Among 12 crystals of three elements, one with a density of 7.139 g/cm³ within 0.400 g/cm³ is searched for. Each candidate is calculated in turn with PBEsol using VASP.

Each candidate is listed below together with its known mean atomic mass.

| candidate | structure | mean atomic mass (u) |
|---|---|---|
| CoNi3W8 | Pm-3m | 142.14 |
| Zr4Co7Ge6 | Im-3m | 71.37 |
| KLi6Sc | R-3m | 15.71 |
| VMo2S4 | C2/m | 53.01 |
| CdGeBi2 | P-4m2 | 150.75 |
| Na2Zn3Te4 | P-43m | 83.61 |
| HgPbSe2 | P-4m2 | 141.43 |
| Nb2VW3 | Cmmm | 131.38 |
| Ni4Si3Ge | Pm | 48.96 |
| Ru2SiGe | Pmn2_1 | 75.71 |
| Ga3Sb2N | I-4m2 | 77.78 |
| Al2Cu2Ag | R3m | 57.79 |

Earlier results for crystals of three elements show that those with a higher mean atomic mass mostly have a higher density. This is used to guide the choice of candidates.

The search starts with Ru2SiGe, for which 9.058 g/cm³ is obtained. This is too high, so a crystal with a lower mean atomic mass is taken next: VMo2S4, with 53.01 u. It gives 5.743 g/cm³. The linear estimate based on the last two results is a mean atomic mass of 62.57 u. Al2Cu2Ag, with 57.79 u, is the closest candidate left, and 6.821 g/cm³ is obtained. This matches 7.139 g/cm³ within the tolerance, so the search is concluded with this crystal.